Share of In replaced by Al that gives In2O3 (R-3c) the wanted band gap

This run series determines the share of In replaced by Al at which the band gap of In2O3 (R-3c) reaches 3.960 eV, within 0.300 eV. Each run is an LDA calculation in VASP 6.6.1. Runs are possible only at the following settings: 0, 25, 50, 75 and 100 %.

The starting setting is 0 %. The calculated value there is 1.274 eV. The first run used the setting at one end of the range, and its value is too low. Only settings on one side of it remain. The next run uses 50 %. It gives 2.570 eV. The last step went in the right direction but not far enough. The next run goes further, to 75 %. It gives 3.837 eV. This value lies within the tolerance. The search is complete after three runs.